Here 12 crystals that contain oxygen are checked one at a time for an elastic constant C12 of 24.6 GPa, to within 3.0 GPa, using MACE-MPA-0 in MACE.

We have the volume per atom for all candidates from earlier calculations. They are listed here.

| candidate | volume per atom (Å³) |
|---|---|
| HfHgO3 (R32) | 15.474 |
| MgAl3GaCuO8 (R3m) | 10.002 |
| ScInO2 (P6_3/mmc) | 14.783 |
| CaHgSeO (P3m1) | 24.379 |
| SrMgO2 (P4/mmm) | 14.403 |
| Sr3HfSnO7 (I4mm) | 14.813 |
| TiTaPb2O6 (P4/mmm) | 13.272 |
| HfTi2Pb3O9 (P4mm) | 14.417 |
| TaPbAsO6 (P312) | 14.341 |
| TiSbO3 (R3m) | 13.853 |
| LaScFeBiO6 (R3) | 13.356 |
| Ba3CaN2O (P4/mmm) | 24.859 |

The choice is guided by earlier results for crystals that contain oxygen. There, crystals with a larger volume per atom mostly had a lower elastic constant C12.

The first candidate is CaHgSeO. Its elastic constant C12 comes out at 46.6 GPa. The last result sits above the target. Next comes Ba3CaN2O, with its larger volume per atom of 24.859 Å³, and it gives 24.5 GPa. That matches 24.6 GPa within the tolerance, so this is our crystal.